# Finding a crystal with a chosen longitudinal speed of sound among crystals of three elements

I look for a longitudinal speed of sound of 4.8 km/s, within 0.1 km/s, among 9 crystals of three elements. Each candidate is calculated separately with PET-OMat-S in UPET. The mean nearest-neighbour distance of every candidate is already known from earlier calculations. I list them here.

<table>
<tr><th>candidate</th><th>structure</th><th>mean nearest-neighbour distance (Å)</th></tr>
<tr><td>Ti2NiCu</td><td>P4/nmm</td><td>2.5463</td></tr>
<tr><td>CdCuSb</td><td>half-Heusler</td><td>2.7583</td></tr>
<tr><td>NiPtW2</td><td>Pmm2</td><td>2.7060</td></tr>
<tr><td>ZnNi4Pb</td><td>P-6m2</td><td>2.4495</td></tr>
<tr><td>VMoC2</td><td>R-3m</td><td>2.1175</td></tr>
<tr><td>MgNbPt2</td><td>P4/mmm</td><td>2.8013</td></tr>
<tr><td>MnFe2Pt3</td><td>P2/m</td><td>2.6489</td></tr>
<tr><td>Si5Ge5Sn2</td><td>P3m1</td><td>2.4477</td></tr>
<tr><td>CoNiPd4</td><td>P4/nmm</td><td>2.6112</td></tr>
</table>

My choice follows earlier results for crystals of three elements, in which the longitudinal speed of sound is mostly lower where the mean nearest-neighbour distance is larger.

1. VMoC2 comes first. It gives 8.5 km/s.
2. That is above the target. Next is NiPtW2, with a larger mean nearest-neighbour distance of 2.7060 Å. Result: 4.7 km/s.

This crystal fits, which ends the search.